Calculations with PBE in ABINIT are used to find the pressure at which the minimum direct gap of Al2AsP (R3m) comes to 2.13 eV, allowing a deviation of 0.01 eV. The available settings are restricted to 0, 0.5, 1, 1.5 and 2 GPa, and no intermediate values can be computed.

The search begins at 0 GPa, where the value obtained is 2.10 eV. A value that is too low at the extreme setting used first confines the search to one side. Accordingly, the next run is made at 1 GPa and gives 2.17 eV. On a linear estimate from the preceding two runs, the target should be met near 0.43 GPa. The next run is at 0.5 GPa, the nearest setting available, and gives 2.13 eV. The result is thus close enough to the target, and the search is complete after three runs.